The task was to find the biaxial strain in the (11-20) plane that brought the volume per atom of TaSiGe (P3_212) to 15.019 Å³, within 0.030 Å³. Calculations were done with MACE-MPA-0 in MACE 0.3.16. Runs were possible only at -1, 0, +1 and +2 %.

The search began at +2 %, with a result of 15.675 Å³. 0 % came next and gave 15.224 Å³. It was chosen because the value had been too high and stretching a crystal usually gives it more volume. Following a straight line through the previous two runs to about -0.9 %, we ran at the nearest setting, -1 %, and obtained 15.004 Å³. That result lay close enough to the target of 15.019 Å³, so no further runs were made.